The question is at which biaxial strain in the (010) plane the minimum direct gap of Al2In2SeS3 (Pm) reaches 2.704 eV, within 0.020 eV. This is answered by calculations with G0W0@PBE in VASP. Geometries were taken from a previous relaxation with PBEsol. Calculations can be carried out at -1.5, -0.75, 0, +0.75 and +1.5 % only.

Starting at -1.5 %, the result is 2.361 eV. A result that is too low at the edge of the range leaves only one direction open. Accordingly, 0 % was chosen next, giving 2.576 eV. The linear estimate based on the last two points is about +0.89 %. Since +0.75 % is the nearest setting that can be used, it was run next and yields 2.673 eV.

The change was in the right direction but too small, so the next run was made further on, at +1.5 %. This gives 2.717 eV. That lies within the tolerance, and no further runs were needed. Interpolating between the runs, a value of exactly 2.704 eV is estimated at about +1.278 %.